We look for a mean nearest-neighbour distance of 1.865 Å, within 0.020 Å, among 9 crystals of space group Fddd, calculating one candidate at a time with MACE-MPA-0+D3(BJ) in MACE 0.3.16. The mean atomic mass of every candidate is already known:

```
candidate  mean atomic mass (u)
Rb2Pd3Se4                 89.56
Hg2GeO4                   76.83
K3Ca2SbO6                 34.60
Li2SO4                    15.71
Au2SO4                    70.00
Ag2SO4                    44.54
Na2SO4                    20.29
Hg2SiO4                   70.47
Na2SeO4                   26.99
```

Earlier results show a rule for crystals of space group Fddd: if the mean atomic mass is higher, the mean nearest-neighbour distance is mostly larger too. The choice follows this rule. Candidate one is Hg2SiO4, and its mean nearest-neighbour distance is 1.778 Å. That is too low, so the next crystal should have a higher mean atomic mass: Hg2GeO4, with 76.83 u. It gives 1.874 Å. This is the crystal we were looking for.